**Setting the mean nearest-neighbour distance of GaBP2 (P-4m2) by means of thickness of a film with (100) faces**

This section looks for the thickness of a film with (100) faces that gives GaBP2 (P-4m2) a mean nearest-neighbour distance of 2.098 Å, within 0.001 Å. All runs use MACE-MPA-0 in MACE 0.3.16. Calculations are available only at 5.3, 8.8, 12.3 and 15.8 Å.

The starting point is 15.8 Å. There the value is 2.112 Å. A value that is too high came from the first run. That run used a setting at the end of the range. The remaining candidates all lie on one side. 12.3 Å comes next. The result is 2.105 Å. The last step went the right way but not far enough. The next run is at 5.3 Å, further on. It gives 2.085 Å. Between 5.3 Å and 12.3 Å the value passes the target. The next run is placed at 8.8 Å. It gives 2.098 Å. This is within the tolerance. The search ends here.